# Finding the share of Hf replaced by In at which HfSe2 (CdI2 type) reaches a chosen lattice parameter a

In this exercise we ask at which share of Hf replaced by In the lattice parameter a of HfSe2 (CdI2 type) reaches 3.765 Å, within 0.002 Å. We answer the question with r2SCAN+D3(BJ) calculations in the unnamed plane-wave code. For this task, the runs have been set up at 0, 5.56, 11.11 and 25 % and at no other settings.

At 5.56 %, where we start, the calculation gives 3.758 Å.

The result falls short of the target. To find out which way to move, we need a second run, at 11.11 %, and this one gives 3.766 Å.

The result is within the accepted tolerance, so we can stop.

For an exact value of 3.765 Å, interpolation between the runs gives a setting of about 10.42 %.